**Finding the biaxial strain in the (001) plane that gives RuO2 (rutile) a chosen mean nearest-neighbour distance**

For RuO2 (rutile), the mean nearest-neighbour distance should reach 1.950 Å, give or take 0.003 Å. The setting varied is the biaxial strain in the (001) plane, and each run uses PBEsol in Quantum ESPRESSO 7.5. Runs are available only at the following settings: -2.4, -1.2, 0, +1.2 and +2.4 %.

A first run at 0 % yields 1.934 Å. At this point the value is too low. We know that stretching a crystal usually moves its atoms apart. Following that, the next choice is +2.4 %, and the result is 1.963 Å. Drawing a straight line through the last two results puts the target near +1.3 %. The closest setting on offer is +1.2 %, and it gives 1.949 Å. That is within the tolerance of the target, so the search ends after three runs in total.